We seek, among 11 crystals of space group P-6m2 that contain tellurium, one whose formation energy is -0.3729 eV/atom within 0.0300 eV/atom, calculating the formation energy of one candidate at a time with rev-vdW-DF2 in CP2K 2026.2.

Already available for all candidates is the mean atomic mass:

```
candidate   mean atomic mass (u)
NbAlTe2Se2                    89
PtTeS                        118
ScNbTe2Se2                    92
AlInTe2                       99
GeSnTeSe                      99
ReTeS                        115
TaWTe4                       146
NbInTe2Se2                   103
WMo3Te6S2                    108
WSnTe4                       135
YNbTe2Se2                     99
```

Trend for crystals of space group P-6m2 that contain tellurium from earlier results: higher mean atomic mass, mostly higher formation energy. The candidates are chosen accordingly.

Starting with NbInTe2Se2, the formation energy comes out as -0.2599 eV/atom.

The result exceeds the target. Next: GeSnTeSe, whose mean atomic mass is lower (99 u). Result: -0.1657 eV/atom.

With GeSnTeSe, the result moved away from the target. The rule of thumb fails here, so mean atomic mass is not the only factor. The search continues. Since the last result is too high, the next candidate has a lower mean atomic mass: NbAlTe2Se2, at 89 u, giving -0.4011 eV/atom.

The result matches the target -0.3729 eV/atom, so this is the crystal looked for. The search stops after three runs.